# Mn2TeS (Cm): effective electron mass as controlled by strain along [100] under uniaxial stress

The question addressed here is what strain along [100] under uniaxial stress gives Mn2TeS (Cm) an effective electron mass of 1.428 mₑ, to within 0.020 mₑ. Each step is a calculation with r2SCAN+rVV10, carried out in VASP 6.6.1. Geometry relaxation was done separately with PBEsol, and the resulting structures were used as they stood. The available settings are limited to -0.75, 0, +0.75 and +1.5 %.

The search begins at 0 %, which yields 1.282 mₑ. This is too low, and a single run does not show which direction to take, so a second run is made at +0.75 %. It gives 1.423 mₑ. The value is accepted, being within the tolerance, and the search ends.